### Strain normal to the plane of ZrNb3Si2Ge2 (Pmm2) as a function of biaxial strain in the (001) plane

Question: at which biaxial strain in the (001) plane does the strain normal to the plane of ZrNb3Si2Ge2 (Pmm2) reach 0.9 %, within 0.2 %? Answered by calculations with PBEsol in VASP. The admissible settings are -1.6, -0.8, +0.8 and +1.6 %, and no others.

First result, at +1.6 %, is -1.8 %.
The value is too low. Given that a crystal that is stretched in a plane usually gets thinner across it, the appropriate next setting is +0.8 %. The run with +0.8 % gives -0.9 %.
The linear estimate is about -0.80 %, and the nearest setting available is -0.8 %. It gives 1.0 %.
The target is 0.9 %, and this result is within the tolerance. Total: three runs.